## Finding the strain along [100] under uniaxial stress at which Si4GeSnN8 (P1) reaches a chosen mean nearest-neighbour distance

We want to find the strain along [100] under uniaxial stress at which Si4GeSnN8 (P1) has a mean nearest-neighbour distance of 1.778 Å, within 0.001 Å. The runs are done with GFN1-xTB, using tblite. The calculations are limited to a fixed set of settings, namely -2.4, -1.2, 0, +1.2 and +2.4 %, and no values in between are available.

The first calculation is done at 0 %. It gives 1.774 Å.

The value so far is too low. Since stretching a crystal usually moves its atoms apart, the next setting should lie on the side this indicates, and so we take +2.4 %, which gives 1.778 Å.

This is within the tolerance, and the search is complete after two runs.